## How the pressure controls the minimum direct gap of SnF4 (C2/c)

We want to know the pressure for which the minimum direct gap of SnF4 (C2/c) comes to 5.67 eV within 0.01 eV. Calculations with mTASK, carried out in VASP 6.6.1, will tell us. All calculations start from structures that were relaxed with HSE06+D3 in a previous step. The set of possible settings is fixed: runs can be made at 0, 1, 2, 3 and 4 GPa, but not at any other value.

At 0 GPa, where we start, the calculation gives 5.57 eV. Run one took an extreme setting and fell short. Settings on one side are all that is left. Trying 1 GPa gives 5.60 eV.

A linear estimate from the last two runs puts the target at roughly 3.3 GPa. The nearest setting available is 3 GPa, which gives 5.67 eV. This meets the target of 5.67 eV within the tolerance, and the search is complete.